Calculations with PBE, run in GPAW 26.7.0, were used to find the share of Te replaced by S that brings the band gap of SnPb4Te4Se (Imm2) to 0.42 eV, allowing a deviation of 0.01 eV. For this question the available runs cover 0, 25, 75 and 100 % only.

The opening run is made at 75 % and comes out at 0.20 eV. This is too low, and since a single run does not show which way to go, a second one is made at 100 %, giving 0.18 eV. That moved away from the target. Going to the other side, to 0 %, gives 0.42 eV. This meets the target of 0.42 eV within the tolerance, and the search is complete.

For reference, every run mentioned so far appears below, in the sequence in which it was performed.

| share replaced (%) | band gap (eV) |
|---|---|
| 75 | 0.20 |
| 100 | 0.18 |
| 0 | 0.42 |